The question was which of 11 crystals that contain oxygen had a band gap of 1.997 eV, within 0.200 eV. I calculated the band gap for one candidate at a time with PBEsol+D3(BJ) in GPAW. I used structures that had been relaxed beforehand with PBEsol.

For every candidate the mean atomic mass was already available, as listed below.

| candidate | mean atomic mass (u) |
|---|---|
| La2O3 (P-3m1) | 65.2 |
| KClO3 (P2_1/m) | 24.5 |
| Si2GeO6 (C2) | 25.0 |
| SnSiO4 (P-42_1m) | 35.1 |
| RbAgO (P4/nmm) | 69.8 |
| Ga2CO (P3m1) | 41.9 |
| AlGaO3 (C2/m) | 28.9 |
| KNO3 (R3m) | 20.2 |
| SnO2 (rutile) | 50.2 |
| Ba4Bi2O (I4/mmm) | 140.5 |
| LiGeBO4 (I-4) | 22.1 |

In earlier results for crystals that contain oxygen, the band gap was mostly smaller when the mean atomic mass was higher, which I used to pick the next candidate.

I started with AlGaO3, which gave 3.304 eV. Since the value was too high, I went for SnO2, with a higher mean atomic mass of 50.2 u. It came out at 0.683 eV. Joining the last two results with a straight line gave about 39.5 u for the mean atomic mass needed. I picked Ga2CO (41.9 u), the nearest one left, and got 0.000 eV. The step to Ga2CO led away from the target, against expectation, so the mean atomic mass did not tell the whole story. The search continued. Since the value was too low, I went for SnSiO4, with a lower mean atomic mass of 35.1 u. It came out at 2.006 eV. The result was within the tolerance, so the search among the crystals ended here after four runs.